For CaClF (P4/nmm), we look for the biaxial strain in the (001) plane that brings the strain normal to the plane to -3.389 %, allowing a tolerance of 0.500 %. Each run is a calculation with r2SCAN in VASP. The calculations are limited to a fixed set of settings, namely -3, -1.5, +1.5 and +3 %, and no values in between are available.

The first run, at +1.5 %, gives -1.924 %. The value so far is too high. Since a crystal that is stretched in a plane usually gets thinner across it, the next setting should lie on the side this indicates, and so we take +3 %, which gives -3.670 %. This result is within the tolerance, so the search is finished. Between the runs, by interpolation, precisely -3.389 % corresponds to about +2.76 %.